Out of 15 crystals that contain sulfur, which one has an effective electron mass of 0.434 mₑ, to within 0.020 mₑ? I calculated the candidates one by one with SCAN in GPAW. For each candidate we already have the band gap from earlier calculations:

```
candidate	structure	band gap (eV)
MgS	rock salt	3.49
Zn4Te2SeS	P-42m	1.39
CdS	zinc blende	1.46
Cd4SeS3	P-43m	1.29
ZrSO	half-Heusler	1.55
MgPb2SeS2	I4/mmm	1.31
ZnS	wurtzite	2.78
LiGaS2	R-3m	1.60
Zn4SeS3	P-43m	2.38
Zn2Cd2SeS3	P3m1	1.58
SrS	rock salt	2.94
PbS	rock salt	0.59
ZnCd3S4	P-43m	1.67
Hf2Si2SO7	Cm	3.81
Be4SeS3	P-43m	3.13
```

To choose the next candidate, it helps that for crystals that contain sulfur a larger band gap has mostly gone with a larger effective electron mass in earlier results.

First up is MgPb2SeS2, and its effective electron mass is 0.280 mₑ. The value is below the target. A crystal with a larger band gap is needed, so I took ZnCd3S4 (band gap of 1.67 eV), and it gives 0.158 mₑ. With ZnCd3S4 the value went the wrong way, contrary to the expected trend. The band gap clearly does not determine everything. Since the result is too low, I moved to a crystal with a larger band gap, namely Zn4SeS3 (2.38 eV), which gives 0.180 mₑ. This is too low. Going to a larger band gap leads to SrS, at 2.94 eV, which gives 0.421 mₑ. That is within tolerance, so this crystal is the answer to the search.